The aim is to find the pressure that brings the mean nearest-neighbour distance of ScZnInO4 (R3m) to 2.0484 Å, within 0.0020 Å. Each run is a PBE calculation in CP2K 2026.2. For reference, the available settings are 0, 2, 4 and 8 GPa, and no others.

The first run, at 0 GPa, gives 2.0579 Å. The value so far is too high. Since pressure usually brings the atoms closer together, the next run moves to 2 GPa, which gives 2.0483 Å. That is close enough to the target of 2.0484 Å, and the search stops here.